Picking a crystal from crystals of space group R-3m that contain oxygen by its minimum direct gap

Which of 10 crystals of space group R-3m that contain oxygen had a minimum direct gap of 3.732 eV, within 0.100 eV? To find out, we calculated the minimum direct gap of one candidate at a time, using rSCAN in VASP. For every candidate, the mean atomic mass was known in advance. It is given in the table below.

| candidate | mean atomic mass (u) |
|---|---|
| ZrGeO4 | 38 |
| MgZnO2 | 30 |
| LiCoO2 | 24 |
| ZrTiO4 | 34 |
| K2MgC2O6 | 20 |
| NaScO2 | 25 |
| KLaO2 | 53 |
| InAgO2 | 64 |
| ZrHfO4 | 56 |
| LiAlO2 | 16 |

Among crystals of space group R-3m that contain oxygen, a higher mean atomic mass had mostly gone together with a smaller minimum direct gap in earlier results. This pattern helped us decide which candidate to try.

As the first candidate we took NaScO2. The result was 5.209 eV. The result was above the target. We therefore picked ZrGeO4, with a higher mean atomic mass of 38 u, and got 2.548 eV. The last value was too low, so we looked for a lower mean atomic mass. With 30 u, MgZnO2 fit, and it gave 3.733 eV. The value lay within the tolerance, so this crystal was the one, and the search was complete after three runs.